Calculations with PBEsol in VASP 6.6.1, made for one candidate at a time, are used to identify which of 10 crystals of space group Cmcm has a formation energy of -0.38 eV/atom, within 0.08 eV/atom.

The table below gives the mean atomic mass of each candidate, which is available in advance.

| candidate | mean atomic mass (u) |
|---|---|
| ScZnAu | 102.4 |
| K2AgP | 54.3 |
| WC | 97.9 |
| AgNbO3 | 49.8 |
| CaAgPO4 | 34.7 |
| NaHO | 13.3 |
| TaSbSe5 | 99.7 |
| GaIn2N3 | 56.9 |
| CsSi | 80.5 |
| Ti3Sn | 65.6 |

Previous results show a trend within crystals of space group Cmcm: a higher mean atomic mass mostly goes with a higher formation energy. The search uses this to choose. For the first candidate, GaIn2N3, the formation energy comes out as -0.04 eV/atom. Since the result exceeds the target, the next candidate is K2AgP, with a lower mean atomic mass of 54.3 u. Its result is -0.34 eV/atom. That crystal meets the target of -0.38 eV/atom, and the search stops here.